A crystal with a chosen minimum direct gap among crystals of space group Pnma

We look for a crystal among 14 crystals of space group Pnma with a minimum direct gap of 3.2 eV. A result within 0.2 eV counts. Each candidate is calculated on its own with LDA in CP2K. Below is the mean nearest-neighbour distance of each candidate. These numbers are from earlier calculations.

```
candidate  mean nearest-neighbour distance (Å)
BiSeBr                                  2.8432
MgSiO3                                  1.8255
InPO4                                   1.6232
Sb2Te3                                  2.8918
GaPO4                                   1.5894
As2Se3                                  2.4790
MgTiO3                                  1.9531
ZrO2                                    1.9779
AlPO4                                   1.5742
Bi2Se3                                  2.7815
CdSnO3                                  2.0833
SbAsSe3                                 2.5754
MgGeO3                                  1.9060
GaSbSe3                                 2.4531
```

The choice was guided by earlier results for crystals of space group Pnma. In that group, those with a larger mean nearest-neighbour distance mostly have a smaller minimum direct gap. The first candidate is GaPO4. Its minimum direct gap comes out as 4.0 eV. The result is above the target. The next candidate should have a larger mean nearest-neighbour distance. We choose MgSiO3, at 1.8255 Å. It gives 6.1 eV. For MgSiO3, the result went the wrong way. The rule of thumb does not hold here. The mean nearest-neighbour distance alone does not decide the result. The search goes on. Since the result is too high, we look for a larger mean nearest-neighbour distance. As2Se3 has 2.4790 Å. Its result is 0.7 eV. A linear estimate from the last two results gives a mean nearest-neighbour distance of about 2.1765 Å. CdSnO3 is the closest of the remaining candidates, with 2.0833 Å. It gives 0.9 eV. The result is below the target. The next candidate should have a smaller mean nearest-neighbour distance. We choose MgGeO3, at 1.9060 Å. It gives 3.3 eV. This is within the tolerance. So this crystal is the one, found after five runs.